Selecting one of the films with (11-20) faces that contain tellurium by electron affinity

Which of 9 films with (11-20) faces that contain tellurium has an electron affinity of 3.05 eV, within 0.03 eV? I calculated the electron affinity with HSE06@PBE in GPAW, one candidate at a time. Before the calculations, the crystal structures had been relaxed with r2SCAN. For each candidate, the band gap is already known from earlier calculations. I collect these values in the following table.

```
candidate,crystal structure,film,band gap (eV)
YTeCl(11-20),P6_3mc,4.2 Å,2.9
ZnCdHgTe3(11-20),P3m1,4.5 Å,2.5
SnPbTeSe(11-20),R3m,4.4 Å,1.6
MgZnTe2(11-20),P3m1,8.8 Å,3.0
Zn2TeSe(11-20),P3m1,4.2 Å,3.6
Sn3TeSe2(11-20),P-3m1,8.7 Å,1.1
Zn2TeS(11-20),R3m,8.1 Å,2.7
GeSn2Te2Se(11-20),P3m1,8.5 Å,1.1
GeSnTeSe(11-20),R3m,10.5 Å,0.9
```

For films with (11-20) faces that contain tellurium, earlier results indicate that a larger band gap mostly goes with a smaller value of electron affinity, and I chose the candidates with this in mind.

For the first candidate, Zn2TeS(11-20), the electron affinity is 3.32 eV.

Since the result is too high, the next candidate has a larger band gap. I chose Zn2TeSe(11-20) (3.6 eV), which gives 2.80 eV.

A straight line through the last two results puts the target at a band gap of about 3.2 eV. Of the remaining candidates, MgZnTe2(11-20) comes nearest, at 3.0 eV. It gives 3.05 eV.

This crystal is the one I was looking for.